### Searching crystals that contain zinc for a wanted band gap

This entry searches 14 crystals that contain zinc for one with a band gap of 2.46 eV, allowing 0.10 eV. I calculate candidates in turn with PBEsol+U, using Quantum ESPRESSO 7.5. The structures used here come from earlier relaxations with PBE.

The candidates and their known mean atomic masses are:

| candidate | mean atomic mass (u) |
|---|---|
| MnZnCd2Te4 (Cm) | 106.9 |
| CdZnS2 (R3m) | 60.5 |
| MgZnGe2O6 (R3) | 33.1 |
| MgZnTe2 (P3m1) | 86.2 |
| MgZnSi2O6 (R3) | 24.2 |
| ZnCdTe2 (R3m) | 108.2 |
| ZnHgS2 (P3m1) | 82.5 |
| ZnCdSe2 (R3m) | 83.9 |
| MgZnO2 (Pmc2_1) | 30.4 |
| ZnCdO2 (Pmc2_1) | 52.4 |
| ZnTe (wurtzite) | 96.5 |
| MgZnSe2 (P3m1) | 61.9 |
| MnZnCd2S4 (Cm) | 59.2 |
| MgZnSiGeO6 (R3) | 28.6 |

The choice is guided by earlier results for crystals that contain zinc. In these, crystals with a higher mean atomic mass mostly have a smaller band gap.

1. First candidate: ZnHgS2, with a band gap of 0.25 eV.
2. The result is below the target. I turn to a crystal with a lower mean atomic mass, MgZnO2 (30.4 u), which gives 2.21 eV.
3. That is too low, so the next candidate should have a lower mean atomic mass: MgZnSi2O6, with 24.2 u. It gives 4.37 eV.
4. A linear estimate from the last two results gives a mean atomic mass of about 29.7 u. The closest remaining candidate is MgZnSiGeO6 (28.6 u). Its result is 3.51 eV.

Summary after four runs: the search found no crystal. With 2.46 eV as the target, the search rule and the results in hand place the wanted mean atomic mass between 28.6 u and 30.4 u, and no remaining candidate has a value there. The closest result was 2.21 eV, for MgZnO2.